At which biaxial strain in the (001) plane does the density of IrO2 (rutile) reach 10.89 g/cm³, within 0.03 g/cm³? Calculations with MACE-MPA-0 in MACE 0.3.16 answer this. Only the settings -2.4, -1.2, 0, +1.2 and +2.4 % are available for a run, and the search stays within them.

We start at -1.2 % and obtain 11.34 g/cm³. At this point the value is too high. The next run uses +1.2 %, because stretching a crystal usually lowers its density, and it gives 11.02 g/cm³.

A linear estimate gives about +2.2 %. Since +2.4 % is the nearest available setting, we run it and get 10.87 g/cm³. The search ends here, since the result matches 10.89 g/cm³ within the tolerance.

The table lists each of these runs in turn, from first to last.

```
strain (%)  density (g/cm³)
-1.2                  11.34
1.2                   11.02
2.4                   10.87
```